At which biaxial strain in the (0001) plane does the band gap of AlGa5As6 (P3m1) come to 0.89 eV, within 0.03 eV? This question is addressed by PW91 calculations performed with SIESTA 5.4.2. The geometries used here were obtained from earlier relaxations with PBEsol. The settings considered here are limited to -2.4, -1.2, 0, +1.2 and +2.4 %.

The search begins at -1.2 %, where the value is 0.81 eV.

The value is too low. Since one run alone does not show which way to proceed, a further run is made at +1.2 %, which yields 0.47 eV.

As the last step went the wrong way, a run on the other side, at -2.4 %, is made. This yields 0.88 eV.

Agreement with 0.89 eV is thus achieved within the tolerance, concluding the search after three runs.

The runs described above are listed below in the order in which they were carried out.

```
strain (%),band gap (eV)
-1.2,0.81
1.2,0.47
-2.4,0.88
```